For PbSe (single layer), we look for the share of Se replaced by Te at which the lattice parameter a comes to 4.3868 Å, within 0.0100 Å. Each run is a calculation with PBEsol in GPAW 26.7.0. Calculations are available only at the following settings: 0, 25, 50, 75 and 100 %.

At 50 %, the first calculation gives 4.4400 Å.

The value is too high. Since one run cannot tell us in which direction to move, we try a second setting, 75 %, and obtain 4.5081 Å.

From a straight line through the two most recent results, the target lies at about 30 %. So the next run is at 25 %, the nearest available setting. It gives 4.3894 Å.

This lies close enough to the target, and we stop here.